Effect of biaxial strain in its plane on the ionisation energy of As2Te3 (single layer)

Goal: find the biaxial strain in its plane at which As2Te3 (single layer) has an ionisation energy of 5.21 eV, within 0.03 eV. We use HSE06@PBE calculations in GPAW 26.7.0. The crystal structures were relaxed with r2SCAN before these calculations. The data set covers 0, +1.2, +2.4 and +4.8 % and no other settings.

The first run, at 0 %, gives 4.95 eV. The first result, from an end setting, was too low. Settings on one side are all that is left. We try +2.4 % next. The result is 5.13 eV. The last step helped, but not enough. Next is +4.8 %. It gives 5.27 eV. The search ends without a match. The target, 5.21 eV, falls between the results for +2.4 % and +4.8 %. These are neighbouring settings, but neither is close enough. +4.8 % comes closest, at 5.27 eV. Linear interpolation puts the target near +3.8 %.